**Finding the pressure at which GeSn5C4 (R3m) reached a chosen change in volume per atom**

For GeSn5C4 (R3m), we looked for the pressure at which the change in volume per atom was -14.148 %, give or take 0.400 %. We ran PBEsol in VASP at one setting after another. We restricted ourselves to 5, 10, 15 and 20 GPa, because no calculations could be carried out at any other setting.

Our first run was at 10 GPa. It gave -8.780 %.

Too high. One run did not tell us the direction, so we made a second one at 15 GPa and got -11.599 %.

Using a linear estimate from the last two runs, we expected the target at about 19.5 GPa. The run at 20 GPa, the nearest available setting, gave -14.066 %.

That was close enough, and the search ended here.